# Finding the pressure that gives Al2In2BN5 (R3m) a chosen mean nearest-neighbour distance

Our task is to find the pressure for which the mean nearest-neighbour distance of Al2In2BN5 (R3m) comes to 1.826 Å, allowing a deviation of 0.002 Å. The calculations are done with PBE in VASP. The available settings are 0, 3, 6 and 12 GPa. Any answer therefore has to be one of these values.

To start, we try 3 GPa, which gives 1.835 Å. The result so far is too high. Since pressure usually brings the atoms closer together, the next setting should lie on the side that corrects this, so we ran 12 GPa, which gave 1.811 Å. From a linear estimate based on the last two runs, about 6.4 GPa should reach the target. The closest setting available is 6 GPa, giving 1.826 Å. This meets the target within the tolerance, and the search stops here. All together, three runs were made.